## Solving for pressure at a prescribed band gap of HfCd4SnO8 (P2/m)

Question: at which pressure does the band gap of HfCd4SnO8 (P2/m) reach 0.888 eV, within 0.010 eV? Answered by calculations with PBE in VASP. Runs can be made only at 0, 2.5, 5 and 7.5 GPa.

At 2.5 GPa, the first run gives 0.928 eV.

The value is too high. One run does not give the direction, so a second run follows at 0 GPa: 0.861 eV. The available settings do not reach 0.888 eV within the tolerance. The bracketing neighbours are 0 GPa and 2.5 GPa, and the closer of the two is 0 GPa, with 0.861 eV. Joining the two results by a straight line, the target corresponds to about 1.0 GPa.